Calculations with PBE in GPAW 26.7.0 are used to find the strain along [001] under uniaxial stress at which the mean nearest-neighbour distance of GaSb (zinc blende) comes to 2.6967 Å, to within 0.0006 Å. Calculations are available only at 0, +1, +2 and +3 %.

Initially, a run is made at 0 %. It returns 2.6893 Å.

Stretching a crystal usually moves its atoms apart, as is known. As the value so far is too low, the search continues with +1 %, which produces 2.6929 Å.

A linear estimate from the last two runs places the target at about +2.1 %. The run is made at +2 %, the nearest available setting, and gives 2.6969 Å.

This lies within the tolerance, and no further runs are required.